The aim is to find, among 8 crystals that contain tungsten, one with a minimum direct gap of 0.85 eV within 0.02 eV. Candidates are calculated one by one using PBE+D3(BJ) in GPAW 26.7.0. For reference, the table below lists the mean nearest-neighbour distance of every candidate, taken from earlier calculations.

```json
[
  {"candidate": "W3MoTe4Se4", "structure": "Pmm2", "mean nearest-neighbour distance (Å)": 2.593},
  {"candidate": "WS2", "structure": "R3m", "mean nearest-neighbour distance (Å)": 2.408},
  {"candidate": "WTeSe", "structure": "R3m", "mean nearest-neighbour distance (Å)": 2.601},
  {"candidate": "W2MoSe2S4", "structure": "Cm", "mean nearest-neighbour distance (Å)": 2.429},
  {"candidate": "WMoSe4", "structure": "Pm", "mean nearest-neighbour distance (Å)": 2.540},
  {"candidate": "W2TeSe3", "structure": "P2_1/m", "mean nearest-neighbour distance (Å)": 2.565},
  {"candidate": "WMoS4", "structure": "P-6m2", "mean nearest-neighbour distance (Å)": 2.403},
  {"candidate": "WMoSe4", "structure": "P-3m1", "mean nearest-neighbour distance (Å)": 2.530}
]
```

For crystals that contain tungsten, earlier calculations indicate that a smaller minimum direct gap mostly accompanies a larger mean nearest-neighbour distance. The candidates are ranked accordingly. For the first candidate, WMoSe4 (P-3m1), the result is 1.30 eV. Too high. The next choice is W3MoTe4Se4, whose mean nearest-neighbour distance of 2.593 Å is larger, and it yields 0.85 eV. With this result inside the tolerance, the crystal sought has been found.